The aim is to find the strain along [001] under uniaxial stress at which CaS (rock salt) has a Debye temperature of 467.72 K, to within 0.60 K. Each trial setting is calculated with PBEsol using Quantum ESPRESSO 7.5. Runs are available at -1.2, 0, +1.2 and +2.4 % and at no other settings.

We begin at 0 % and obtain 463.73 K. This is too low. With a single run we cannot tell which direction to move, so a second run is made at +2.4 %. It gives 455.14 K.

Fitting a straight line through the last two runs, we expect the target near -1.1 %. The closest setting available is -1.2 %, and there the result is 467.37 K. That is within the tolerance, and the search stops here, after three runs in total.

Below is a summary of all runs described in this section, in the order in which they were carried out.

| strain (%) | elastic Debye temperature (K) |
|---|---|
| 0 | 463.73 |
| 2.4 | 455.14 |
| -1.2 | 467.37 |